## Which share of Cd replaced by Zn gives Cd3Se2S (R3) the right lattice parameter c

At which share of Cd replaced by Zn does Cd3Se2S (R3) reach a lattice parameter c of 20.1009 Å, within 0.0800 Å? We answer that by running MACE-MPA-0 calculations in MACE. The runs are limited to 0, 16.7, 66.7, 83.3 and 100 %, with nothing in between.

We start at 0 % and get 21.2517 Å.

Here the first run already used the outermost setting and landed too high. With only one side left to try, we take 66.7 %, and the result is 20.1438 Å. That's within the tolerance of the target, so we can stop here.